**ScNbPb2O6 (Pmm2): solving for the biaxial strain in the (010) plane at a wanted minimum direct gap**

For ScNbPb2O6 (Pmm2), I searched for the biaxial strain in the (010) plane that gives a minimum direct gap of 2.420 eV within 0.004 eV, using PBE in Quantum ESPRESSO. The setting can only take the values -4.5, -3, -1.5 and 0 %.

First run, at -3 %: 2.466 eV. The value is above target. To find the direction, a second run at -1.5 % gives 2.437 eV. A straight-line estimate through the last two runs gives about -0.6 %. Running the nearest setting, 0 %, yields 2.421 eV. That is within the tolerance of the target, so the search stops here after three runs.

For reference, here are the runs in the sequence they were done.

| strain (%) | minimum direct gap (eV) |
|---|---|
| -3 | 2.466 |
| -1.5 | 2.437 |
| 0 | 2.421 |